# Screening films with (10-10) faces for a given surface energy

To find which of 9 films with (10-10) faces has a surface energy within 0.06 J/m² of 2.05 J/m², I calculated the candidates in turn with PET-OMat-S, using UPET.

The table below lists the mean nearest-neighbour distance of each candidate, which I took from earlier calculations.

| candidate | crystal structure | film | mean nearest-neighbour distance (Å) |
|---|---|---|---|
| Pb6SeS5(10-10) | P-3m1 | 10.9 Å | 2.79 |
| ScVC2(10-10) | R-3m | 3.5 Å | 1.92 |
| Al2CuIr(10-10) | P6_3mc | 10.8 Å | 2.49 |
| CaGa2(10-10) | P6_3/mmc | 3.9 Å | 2.72 |
| NbS(10-10) | NiAs type | 14.1 Å | 2.49 |
| ZrTi2(10-10) | P6/mmm | 12.1 Å | 2.77 |
| NaHg2(10-10) | P6/mmm | 13.4 Å | 3.15 |
| ScInS3(10-10) | P6_3/mmc | 14.4 Å | 2.53 |
| AuPt(10-10) | R-3m | 4.1 Å | 2.71 |

I chose with one rule in mind: for films with (10-10) faces, earlier results show the mean nearest-neighbour distance and the surface energy mostly move in opposite directions, so a larger mean nearest-neighbour distance points to a lower surface energy.

The first crystal I calculated was NbS(10-10), which gave 0.79 J/m².

That was too low. I tried ScVC2(10-10) next, with a mean nearest-neighbour distance of 1.92 Å, which is smaller, and found 2.03 J/m².

So this one fits, and I did not need to look further.